Which of 12 crystals of space group R-3m has a mean nearest-neighbour distance of 2.27 Å, within 0.02 Å? The mean nearest-neighbour distance is calculated for one candidate at a time with MACE-MPA-0 in MACE 0.3.16. For every candidate, the mean atomic mass is known in advance:

| candidate | mean atomic mass (u) |
|---|---|
| Mn4C3O | 34 |
| AlNiCu2 | 53 |
| Mn2GaCo4Si | 55 |
| DyZnPO | 69 |
| TiNbCo4 | 63 |
| ZnPt | 130 |
| Zr2Nb2MoC5 | 52 |
| Zr2Hf2SnS10 | 65 |
| Na5AuSb2 | 69 |
| Fe3Bi3S8 | 75 |
| Zn12WMo | 76 |
| MnCoPt6 | 161 |

Among crystals of space group R-3m, a higher mean atomic mass has mostly gone together with a larger mean nearest-neighbour distance in earlier results. The search uses this as a guide.

1. The first candidate is Zr2Hf2SnS10, with a mean nearest-neighbour distance of 2.59 Å.
2. Since the value is too high, the next crystal should have a lower mean atomic mass. The choice is Mn4C3O, at 34 u, and it yields 2.09 Å.
3. The straight line through the two latest results reaches the target at a mean atomic mass near 45 u, so Zr2Nb2MoC5, at 52 u the nearest remaining choice, is calculated next. It gives 2.27 Å.

The result matches the target of 2.27 Å within the tolerance, and this crystal is the one sought. The search ends after three runs.